This search asks at which biaxial strain in the (10-10) plane SiGe (P-6m2) reaches a density of 3.878 g/cm³, within 0.005 g/cm³. VASP 6.6.1 with PBE supplies the values. Only the settings -1.5, -1, -0.5 and 0 % are available for a run, and the search stays within them.

The first run, at 0 %, gives 3.817 g/cm³. At this point the value is too low. The next run uses -0.5 %, because stretching a crystal usually lowers its density, and it gives 3.847 g/cm³. A linear estimate from the last two runs puts the target near -1.02 %. We run the nearest available setting, -1 %, and obtain 3.878 g/cm³. With this value inside the tolerance, no further run is needed.